This search goes through 10 films with (001) faces that contain oxygen to find an electron affinity of 4.83 eV, within 0.10 eV. We calculate the electron affinity with PBE in GPAW for one crystal at a time.

Earlier calculations give the band gap of each candidate, as the following table lists.

| candidate | crystal structure | film | band gap (eV) |
|---|---|---|---|
| CaWO4(001) | I4_1/a | 11.5 Å | 3.91 |
| SrCO3(001) | Pnma | 4.3 Å | 3.65 |
| Ag2SO4(001) | Fddd | 12.3 Å | 1.38 |
| MgTa2O6(001) | P4_2/mnm | 13.9 Å | 2.78 |
| GeSnO4(001) | I4_1/a | 5.5 Å | 1.28 |
| NaVO3(001) | C2/c | 11.2 Å | 2.92 |
| YVO4(001) | I4_1/a | 5.7 Å | 3.06 |
| Al2O3(001) | C2/m | 5.5 Å | 2.95 |
| Sr3Ca2O5(001) | – | 13 Å, Ca at the surface | 2.83 |
| TiO2(001) | P2_1/c | 7.5 Å | 2.84 |

Earlier results for films with (001) faces that contain oxygen show that those with a larger band gap mostly have a smaller electron affinity, and this guides the choice of the next candidate.

A first calculation for CaWO4(001) yields 3.67 eV. A smaller band gap should raise the value, so we try YVO4(001) (3.06 eV) and find 4.26 eV. This is too low, so the next candidate has a smaller band gap: MgTa2O6(001), with 2.78 eV. It gives 4.70 eV. The value falls short, so the search moves to a smaller band gap. Ag2SO4(001), at 1.38 eV, returns 4.86 eV. This crystal is therefore the one the search looks for.